One at a time, candidates from 10 films that contain sulfur are calculated with PBE in Quantum ESPRESSO until one shows an electron affinity of 1.72 eV, within 0.10 eV.

The band gap of every candidate is known from previous calculations and is collected in the following table.

| candidate | crystal structure | film | band gap (eV) |
|---|---|---|---|
| K2TaAgS4(010) | Fddd | 13.5 Å | 1.985 |
| BaCSNCl(010) | P2_1/m | 7.0 Å | 3.800 |
| Zn4SeS3(010) | Cm | 3.9 Å | 2.710 |
| ZnAlInS4(11-20) | R3m | 4.0 Å | 1.661 |
| OsS2(001) | Pa-3 | 11.3 Å | 0.366 |
| Ba2SO(11-20) | P3m1 | 6.9 Å | 2.053 |
| Zn5TeSe2S2(100) | I-4m2 | 8.1 Å | 1.490 |
| Li2ScBiS4(010) | C2/m | 5.7 Å | 0.776 |
| Al2CS(11-20) | P3m1 | 6.9 Å | 1.513 |
| SbAsTe2S(010) | C2/m | 4.0 Å | 1.343 |

Previous results for films that contain sulfur show band gap and electron affinity mostly moving in opposite directions, those with a larger band gap having a smaller electron affinity. This guides the selection. The search starts with Zn4SeS3(010), which gives 3.34 eV. The value exceeds the target, so the search moves to a larger band gap, taking BaCSNCl(010) (3.800 eV). Its result is 1.74 eV. The value matches 1.72 eV within the tolerance, so this is the crystal sought.